## Finding the biaxial strain in the (001) plane that gives HfMoS4 (Pm) a chosen strain normal to the plane

The strain normal to the plane of HfMoS4 (Pm) is to be brought to -1.0 %, within 0.1 %, by varying the biaxial strain in the (001) plane. Each run is a PBE+D3(BJ) calculation in GPAW. The accessible settings are limited to -2, -1, +1 and +2 %.

At +1 % the first run gives -0.5 %.

+2 % is chosen next, because the value is too high and a crystal that is stretched in a plane usually gets thinner across it. It gives -1.0 %. This lies within the tolerance of the target, so no further run is needed. Total: two runs.